## Choosing the biaxial strain in the (111) plane for a set density in Al3In (Cu3Au type)

The question is which biaxial strain in the (111) plane brings the density of Al3In (Cu3Au type) to 4.36 g/cm³ within 0.01 g/cm³. It is answered by runs with MACE-MPA-0 in MACE. Results can be obtained at -1.5, -0.75, 0, +0.75 and +1.5 % only.

The first run, at 0 %, gives 4.31 g/cm³. So far the value is too low. It is known that stretching a crystal usually lowers its density. This points to -1.5 % as the next setting. The result is 4.36 g/cm³. This is within the tolerance. The search ends.